**Finding the strain along [110] under uniaxial stress at which Ca2ZnN2 (I4/mmm) reaches a target mean nearest-neighbour distance**

We want a mean nearest-neighbour distance of 2.0807 Å for Ca2ZnN2 (I4/mmm), within 0.0007 Å. The setting to change is the strain along [110] under uniaxial stress. All runs are PBE calculations in CP2K 2026.2. We can only run the calculation at -2.4, -1.2, 0, +1.2 and +2.4 %. No other settings are available.

We start at +1.2 %. The result is 2.0701 Å. Too low. With only one point, the direction is unclear. A run at −1.2 % gives 2.0768 Å. We draw a straight line through the last two results. It meets the target near −2.6 %. We run at −2.4 %, the closest setting, and get 2.0806 Å. It is within the tolerance. So three runs were enough to reach the target.

The next table gives every run from this text, from first to last.

| strain (%) | mean nearest-neighbour distance (Å) |
|---|---|
| 1.2 | 2.0701 |
| −1.2 | 2.0768 |
| −2.4 | 2.0806 |